Using revPBE in SIESTA, we calculate the volume per atom of one candidate after another from 11 crystals that contain zinc until one comes within 0.600 Å³ of 14.116 Å³.

The mean atomic mass is already known for every candidate and is listed in the table below.

```
candidate          mean atomic mass (u)
LiZn3 (P6_3/mmc)                   50.8
Na2Zn (I4/mcm)                     37.1
MgZnS2 (P3m1)                      38.5
Mg2Zn (P-62m)                      38.0
ZnPbS2 (P3m1)                      84.2
LiZn (CsCl type)                   36.2
MgZnF4 (Cmmm)                      27.6
YZn (CsCl type)                    77.1
Zn2CdPb (F-43m)                   112.6
ZnSiP2 (Ama2)                      38.9
Mg3ZnCd2O6 (C2/m)                  38.3
```

Since earlier results for crystals that contain zinc show the volume per atom mostly to be larger when the mean atomic mass is higher, the candidates are chosen with this in mind.

1. The first candidate is YZn, whose volume per atom comes out as 23.152 Å³.
2. As the result lies above the target, the next choice is LiZn, with a lower mean atomic mass of 36.2 u. It gives 14.608 Å³.

Since this agrees with 14.116 Å³, the crystal sought has been found, after two runs.